A search of crystals that contain rhodium for a given shear modulus

The target is a shear modulus of 21 GPa, within 4 GPa, among 11 crystals that contain rhodium. Calculations with PET-OMat-S in UPET 0.3.1 were done for one candidate at a time. The volume per atom of each candidate is already known from earlier calculations and is listed in the table below.

| candidate | structure | volume per atom (Å³) |
|---|---|---|
| Al5PtRh4 | P4/m | 13.765 |
| RhRu3N | Pm-3m | 12.695 |
| LaGa3Rh | I4mm | 20.210 |
| Al3Rh2Ru | P4/mmm | 13.505 |
| Cs4AuRhC4 | P-3m1 | 30.305 |
| CoNiRhRu | Pc | 12.598 |
| Al6CoRh | P-6m2 | 14.912 |
| Mg2Ni4RhRuC2 | I4/mmm | 11.805 |
| Li2CoRhO4 | C2/m | 8.919 |
| Li2ScTaRh4 | R-3m | 14.623 |
| Al4Co3Rh | Im-3m | 12.152 |

For crystals that contain rhodium, earlier results suggest that a larger volume per atom usually goes with a lower shear modulus. This trend helped to decide which candidate to try next.

The first candidate is Li2CoRhO4, and its shear modulus comes out as 63 GPa. Since the result is too high, I moved to Al6CoRh, whose volume per atom is larger at 14.912 Å³, and this gives 50 GPa. Based on a straight line through the last two results, the volume per atom needed is about 28.281 Å³. The closest remaining candidate is Cs4AuRhC4 (30.305 Å³), giving 10 GPa. The result falls short of the target, so LaGa3Rh was chosen for its smaller volume per atom (20.210 Å³). It gives 23 GPa. This is close enough to 21 GPa to meet the tolerance, so this crystal is the one that was wanted.